### TiSiGe (Fdd2): lattice parameter b against share of Ge replaced by Al

At what share of Ge replaced by Al does the lattice parameter b of TiSiGe (Fdd2) reach 8.801 Å, within 0.009 Å? To be settled by PBE calculations in CP2K. The available settings are 0, 25, 50, 75 and 100 %. No runs are possible between or beyond them.

Starting at 75 % gives 8.840 Å.

Too high so far, and one run does not show which way to move. Second run at 50 %: 8.801 Å.

This is close enough to 8.801 Å, so the search ends here, after two runs.